The density of La2Zn2CoNi7 (P-6m2) is to be brought to 7.968 g/cm³, within 0.020 g/cm³, by adjusting the biaxial strain in the (0001) plane. Each setting is calculated with PET-OMat-S using UPET 0.3.1. Calculations are available only at the following settings: 0, +1, +2 and +3 %.

A first calculation at 0 % gives 8.188 g/cm³. As the result to date is too high, and because stretching a crystal usually lowers its density, the search moves to +2 %. This gives 7.975 g/cm³. The result agrees with the target of 7.968 g/cm³ within the tolerance, so the search stops here.